Among 14 crystals that contain arsenic, the one with a density of 6.58 g/cm³, within 0.10 g/cm³, was sought by calculating one candidate after another with PBE in the unnamed plane-wave code. Each candidate's mean atomic mass, available before the search, appears in the table below.

| candidate | structure | mean atomic mass (u) |
|---|---|---|
| Ga3As2P | P3m1 | 65.0 |
| Ge2As | antifluorite | 73.4 |
| GaAs2 | fluorite | 73.2 |
| In2BAs3 | I4/mmm | 77.5 |
| MnMoAs3 | cubic perovskite | 75.1 |
| EuZnAsF | P4/nmm | 77.8 |
| Al3In2As5 | I-4m2 | 68.5 |
| GaB3As4 | P3m1 | 50.2 |
| Mg5As | Cm | 32.7 |
| GaAlAs2 | P1 | 61.6 |
| BeAs | zinc blende | 42.0 |
| Ga3B2As | P3m1 | 51.0 |
| Al3Ga2As5 | I-4m2 | 59.5 |
| TaAs3 | P6_3/mmc | 101.4 |

For crystals that contain arsenic, previous results indicate that the density is mostly higher when the mean atomic mass is higher, and the search made use of this.

1. For TaAs3, the first candidate, the calculated density is 8.97 g/cm³.
2. To bring the value down, the search moves to a lower mean atomic mass and takes GaAs2 (73.2 u), which gives 5.66 g/cm³.
3. Drawing a straight line through the last two points gives a mean atomic mass of roughly 81.0 u for the target, and the nearest remaining candidate, EuZnAsF (77.8 u), yields 6.62 g/cm³.

This is the crystal that was sought, and the search ends here.